The question is which biaxial strain in the (100) plane gives PbZrO3 (P4mm) a density of 7.896 g/cm³, within 0.020 g/cm³. It was answered by calculations with PBE in GPAW. Bear in mind that we can only look at -1.5, -0.75, 0, +0.75 and +1.5 %, since those are the settings for which runs can be done here.

At 0 %, the starting point, the result is 7.734 g/cm³.

The value so far is too low. Since stretching a crystal usually lowers its density, the next setting to try is -0.75 %, which gives 7.812 g/cm³.

A straight line through the last two runs reaches the target at about -1.56 %. The nearest available setting is -1.5 %, which gives 7.890 g/cm³.

That meets the target within the tolerance, which ends the search after three runs.